Among 13 crystals of three elements, a crystal with a band gap of 6.066 eV within 0.200 eV is sought. The band gap is obtained for one candidate after another from PBEsol+D3 calculations in GPAW. Structural relaxation was carried out in advance with r2SCAN, not with the method used for the values reported here. The mean atomic mass of each candidate is already known and is listed below.

<table>
<tr><th>candidate</th><th>structure</th><th>mean atomic mass (u)</th></tr>
<tr><td>AlGa4Sb5</td><td>Imm2</td><td>91.5</td></tr>
<tr><td>AlCu2Sn3</td><td>Fmm2</td><td>85.0</td></tr>
<tr><td>K2SnCl6</td><td>Fm-3m</td><td>45.5</td></tr>
<tr><td>Al6PN5</td><td>Cm</td><td>21.9</td></tr>
<tr><td>BaGeO3</td><td>cubic perovskite</td><td>51.6</td></tr>
<tr><td>Mg2InTl</td><td>F-43m</td><td>92.0</td></tr>
<tr><td>Hg4Te3Se</td><td>P-4m2</td><td>158.0</td></tr>
<tr><td>RbIn6Au4</td><td>P-6m2</td><td>142.0</td></tr>
<tr><td>Ga3AlN4</td><td>Cm</td><td>36.5</td></tr>
<tr><td>Na2Si2O5</td><td>Ccc2</td><td>20.2</td></tr>
<tr><td>Si4SnC</td><td>Imm2</td><td>40.5</td></tr>
<tr><td>RbAgO</td><td>I4/mmm</td><td>69.8</td></tr>
<tr><td>MgSiO3</td><td>R-3</td><td>20.1</td></tr>
</table>

Within crystals of three elements, earlier results show a smaller band gap for most of those with a higher mean atomic mass. This serves as a guide in choosing among the candidates.

A first calculation, for Ga3AlN4, gives 2.466 eV.

Since the result falls short of the target, the next candidate should have a lower mean atomic mass. This is MgSiO3 (20.1 u), which gives 6.038 eV.

This crystal meets the target of 6.066 eV within the tolerance and is the one sought.